This memo sets out a search for the biaxial strain in the (0001) plane giving HfWN2 (P-6) a mean nearest-neighbour distance of 2.110 Å within 0.001 Å, using PBE calculations in VASP 6.6.1. The settings that can be calculated are 0, +0.75, +1.5 and +2.25 %. Values in between cannot be run.

At 0 % the result is 2.101 Å. The value so far is too low. Since stretching a crystal usually moves its atoms apart, the next setting is +0.75 %, on the side this indicates. It gives 2.110 Å. That is close enough to the target, and the search stops at this point.